Which pressure gives Al4SnC2 (R3m) a volume per atom of 14.751 Å³? The tolerance is 0.050 Å³. Runs with LDA in SIESTA settle this. The permitted settings are 0, 2, 4 and 8 GPa. Runs at other settings are not possible.

Starting at 4 GPa gives a value of 14.454 Å³.

The value so far is too low. It is known that pressure lowers the volume per atom. The next setting is chosen on the side this points to. That setting is 2 GPa. It gives 14.732 Å³. The tolerance is met. The search is complete after two runs.